At which biaxial strain in the (010) plane does the mean nearest-neighbour distance of Mg2TiO4 (Imma) come to 1.941 Å, within 0.002 Å? The question is addressed by calculations with PBEsol, carried out in VASP. Runs can be carried out at -3, -1.5, 0, +1.5 and +3 %, and at no other settings.

The first run, at -1.5 %, gives 1.955 Å. It is known that stretching a crystal usually moves its atoms apart. With the current value too high, the search therefore continues at -3 %, where the result is 1.940 Å. In total two runs were needed, as this result falls within the tolerance.